Task: find, among 13 crystals of four elements, a crystal whose electronic permittivity is 6.241 (tolerance 0.100). Method: PBEsol, program: unnamed code, one candidate per run.

For each candidate, the band gap is already available from previous calculations:

\begin{tabular}{lrr}
\hline
candidate & structure & band gap (eV) \\
\hline
Bi4IBr3O4 & Pm & 2.2 \\
Mg3ZnSe2S2 & C2 & 2.5 \\
CaZnSi2O6 & C2/c & 4.1 \\
La2MgTiO6 & R-3 & 3.3 \\
Cs2Ca2AsP & P4mm & 1.6 \\
Ca2AuBrO2 & R-3m & 2.8 \\
Lu2CdSiO6 & R-3 & 3.1 \\
Mg2BeCd2Te5 & R3m & 1.4 \\
Ba3Zr2PbO9 & P-3m1 & 2.9 \\
SiGe3Sn2N8 & C2 & 1.3 \\
Y2Au2S3O & Pm & 1.6 \\
BaZr2PbO6 & Fm-3m & 2.9 \\
Ca2MgHg3O6 & C2/m & 2.3 \\
\hline
\end{tabular}

In earlier results for crystals of four elements, the band gap and the electronic permittivity mostly move in opposite directions: a larger band gap, a lower electronic permittivity. This trend guides the search among the candidates.

The search begins with La2MgTiO6, which gives 5.320. Too low. Next is a crystal with a smaller band gap, namely Ca2AuBrO2 (2.8 eV), which gives 4.441. Ca2AuBrO2 breaks the rule of thumb: its result is further from the target. Other factors than the band gap matter here. The search continues. To raise the result, Cs2Ca2AsP is taken next, with a smaller band gap of 1.6 eV. It gives 6.160. The result is within the tolerance, so this is the crystal that was looked for.